The aim is to find the share of Si replaced by Pb at which SiGeSn2 (P-4m2) reaches a volume per atom of 32.676 Å³, to within 0.300 Å³. We use PBE calculations, run in the unnamed plane-wave code. The settings we can compute are limited to 0, 33.3, 66.7 and 100 %.

To begin with, we calculate at 0 % and get 28.960 Å³. A first run at the outermost setting gave a value that was too low. The only way to go from there is toward the other end, so we tried 33.3 % next and got 30.807 Å³. Drawing a straight line through the last two results puts the target at about 67 %. We run at 66.7 %, the closest setting available, and get 32.835 Å³. We have our answer: 66.7 %, with a result of 32.835 Å³. That took three runs.